Target: bulk modulus of LaSO (Cmce) equal to 76.66 GPa (tolerance 0.50 GPa). Varied: share of S replaced by Se. Method: SevenNet-l3i5, SevenNet 0.13.0. The data set contains runs at 25, 50, 75 and 100 % and at no other settings.

The search starts at 25 %, which gives 83.29 GPa.

Result of the first run, at an extreme setting: too high. Settings on one side are therefore excluded, and 75 % is run next. It gives 76.95 GPa.

The result matches 76.66 GPa within the tolerance. The search ends after two runs.